We search for the strain along [0001] under uniaxial stress that brings the volume per atom of HfTaNb2C4 (P-6m2) to 13.45 Å³, allowing 0.01 Å³, using PBE in VASP 6.6.1. We can run the calculation at -2.25, -1.5, -0.75 and 0 %, but not at any other setting.

A first run at 0 % yields 13.58 Å³.

So far the result is too high. It is known that stretching a crystal usually gives it more volume. This points to -1.5 % as the next setting, which yields 13.45 Å³. With this, the target is met and the search is complete.